# Choosing the biaxial strain in the (0001) plane that gives CdS (wurtzite) its target density

The density of CdS (wurtzite) is to be brought to 4.79 g/cm³, within 0.01 g/cm³, by choosing the biaxial strain in the (0001) plane. Each run is a Stillinger-Weber calculation in LAMMPS. The runs are restricted to 0, +0.5, +1 and +1.5 %, and no other settings are available.

At 0 % the result is 4.83 g/cm³. At present the value is too high. It is known that stretching a crystal usually lowers its density, so the search moves to +0.5 %. This gives 4.79 g/cm³. This falls within the tolerance, which ends the search.